This search looked for the strain along [0001] under uniaxial stress that brought the band gap of GaAlP2 (P3m1) to 1.290 eV, within 0.010 eV, using LDA calculations in CP2K. Only -1.5, 0, +1.5 and +3 % were available as settings for the runs.

At +3 %, the first result was 1.204 eV. The value from the first run, made at the edge of the available settings, was too low. This left settings on one side only. 0 % came next and gave 1.363 eV. The straight line through the two latest points met the target at about +1.4 %. At +1.5 %, the nearest available setting, the result was 1.288 eV. That value was close enough to 1.290 eV, and the search stopped there, having taken three runs.